Choosing the strain along [111] under uniaxial stress at which FeCo (CsCl type) attains a required transverse strain

This section looks for the strain along [111] under uniaxial stress at which the transverse strain of FeCo (CsCl type) comes to 0.25 % (to within 0.05 %). The calculations use LDA in GPAW 26.7.0. Runs are possible at -2, -1, +1 and +2 % and at no other settings.

The search starts at +2 %. The result there is -0.47 %.

So far the result is too low. Given that a crystal that is stretched in one direction usually shrinks across it, the setting on the side indicated is -1 %, and it yields 0.24 %. This is within the tolerance of the target, and the search is complete.